Search for a wanted formation energy among crystals that contain tin

Which of 14 crystals that contain tin has a formation energy of -0.42 eV/atom, within 0.04 eV/atom? To answer this, the formation energy is calculated with PBE+D3(BJ) in the unnamed code for one candidate after another.

Each candidate's mean atomic mass is already available and is shown in the table below.

```
candidate     structure  mean atomic mass (u)
Sn4Se5S3             Cm                    80
Zr2TiSnN4Cl4       Fmm2                    46
TiSn2Se2S4         P3m1                    63
SnTeSe              R3m                   108
Sn3TeSe4S          P3m1                    92
TaSn2SeS5            Cm                    73
PtSnS4             C2/m                    74
Sn3Se4S2          P-3m1                    82
NbSn3Se8          P-6m2                    90
ZrTi2SnTe8         P2/m                   111
MoSn3S8           P-6m2                    59
ZnSn3O4            Pmm2                    61
VSn4S10            C2/m                    56
ZrSn3S8           P-3m1                    59
```

For crystals that contain tin, earlier results indicate that the formation energy is mostly higher where the mean atomic mass is higher. The choice of candidates follows this trend.

A first calculation for Zr2TiSnN4Cl4 gives a formation energy of -1.36 eV/atom. Since the value is too low, the next choice is Sn3TeSe4S, with a higher mean atomic mass of 92 u. The result is -0.33 eV/atom. From the last two results, a straight line reaches the target at a mean atomic mass of roughly 88 u. The remaining candidate closest to this is NbSn3Se8, at 90 u, and it gives -0.29 eV/atom. With NbSn3Se8, the value moved away from the target despite the rule of thumb, so the mean atomic mass is not the whole story. The search carries on from here. Since the value is too high, the next choice is Sn4Se5S3, with a lower mean atomic mass of 80 u. The result is -0.43 eV/atom. With this result, the search for a crystal near -0.42 eV/atom is complete.